Ta (bcc): finding the biaxial strain in the (001) plane that gives a target volume per atom

Using optB88-vdW in CP2K 2026.2, we searched for the biaxial strain in the (001) plane at which Ta (bcc) has a volume per atom of 17.94 Å³, within 0.02 Å³. Only -1.5, -0.75, 0, +0.75 and +1.5 % are available as settings for the runs.

The run at +0.75 % gives 18.26 Å³. It is known that stretching a crystal usually gives it more volume. The result so far was too high, so the next setting was -0.75 %. This gave 18.06 Å³. From a straight line through the last two results, the target lies at about -1.65 %. At -1.5 %, the closest setting, the value is 17.95 Å³. This lies within the tolerance, which ends the search after three runs.

The table summarizes the runs described above in chronological order.

| strain (%) | volume per atom (Å³) |
|---|---|
| 0.75 | 18.26 |
| -0.75 | 18.06 |
| -1.5 | 17.95 |